For B2PN (P-6m2), the pressure is sought at which the volume per atom comes to 11.116 Å³, with a tolerance of 0.050 Å³. Each run uses PBE+D3 as implemented in VASP 6.6.1. The available runs are restricted to the settings 0, 1.5, 3, 4.5 and 6 GPa.

The search starts at 0 GPa, where the result is 12.606 Å³. The last value was too high. Because pressure lowers the volume per atom, the search continued at 1.5 GPa, where the value is 11.967 Å³. From the last two runs, a linear estimate puts the target at approximately 3.5 GPa. The next run is therefore at 3 GPa, the nearest setting available, and gives 11.554 Å³. The last two results, joined by a straight line, reach the target at roughly 4.6 GPa. At 4.5 GPa, the nearest available setting, the result is 11.239 Å³. Since the last step did not go far enough, the setting is advanced to 6 GPa, which yields 10.976 Å³. The results for 4.5 GPa and 6 GPa enclose the target of 11.116 Å³, but both miss it by more than the tolerance, and no other setting lies between them. The best available result is 11.239 Å³, for 4.5 GPa. A linear estimate puts the target at about 5.2 GPa.